**Finding the biaxial strain in the (001) plane that gives LaIn5Ir (P4/mmm) a target volume per atom**

The study seeks the biaxial strain in the (001) plane at which LaIn5Ir (P4/mmm) has a volume per atom of 23.37 Å³, within 0.03 Å³. We run PBEsol in VASP to find it. Runs are available at -0.8, 0, +0.8 and +1.6 % and at no other setting.

The first run, at +1.6 %, gives 24.01 Å³. It is known that stretching a crystal usually gives it more volume. As the present result is too high, the search continues with 0 % and finds 23.57 Å³. Drawing a straight line through the last two results places the target near −0.73 %. We take −0.8 %, the nearest setting we can use, and obtain 23.35 Å³. This falls inside the tolerance, and no further run is needed.